AlGaSbAs (P3m1): finding the biaxial strain in the (0001) plane that gives a chosen in-plane stress

The task is to find the biaxial strain in the (0001) plane that gives AlGaSbAs (P3m1) an in-plane stress of 1.21 GPa, to within 0.30 GPa. The in-plane stress is calculated with PBEsol in VASP. The settings open to calculation are -2, -1, +1 and +2 %.

At -1 %, the calculation yields -1.46 GPa. The current value is too low. Since more stretching needs more tensile stress, the setting should move accordingly. The next run uses +2 %. Its value is 2.60 GPa. The last two runs define a straight line. It meets the target at roughly +1.0 %, so the next run is at +1 %. The value is 1.35 GPa. This value is close enough to the target of 1.21 GPa. No further run is needed.